### Target volume per atom of GaInAs2 (P-4m2): determination of the share of In replaced by Al

At which share of In replaced by Al does the volume per atom of GaInAs2 (P-4m2) reach 22.8 Å³, within 0.1 Å³? Calculations with PBEsol in the unnamed code answer this. Calculations are available only at 0, 33.3, 66.7 and 100 %.

First run: 33.3 %, with 24.4 Å³. The result exceeds the target, and one run cannot show the way, so a run at 66.7 % follows. It yields 23.6 Å³. The last step fell short in the right direction, so 100 %, further on, comes next: 22.8 Å³. At 100 %, 22.8 Å³ meets the target of 22.8 Å³, after three runs.

The runs are given below in the sequence in which they were performed.

| share replaced (%) | volume per atom (Å³) |
|---|---|
| 33.3 | 24.4 |
| 66.7 | 23.6 |
| 100 | 22.8 |